### Tuning the band gap of NaBr (rock salt) by pressure

Using GPAW with HSE06@PBE, we search for the pressure giving NaBr (rock salt) a band gap of 5.676 eV, within 0.030 eV. All crystal structures used here come from an earlier relaxation with r2SCAN. Runs can only be done at 0, 1.5, 3 and 4.5 GPa.

Starting at 0 GPa, the calculation yields 5.310 eV.

Because the first run already sat at one end of the range and came out too low, the search can only move to one side. With 3 GPa, the result is 5.689 eV.

Since this falls within the tolerance, no further run is needed.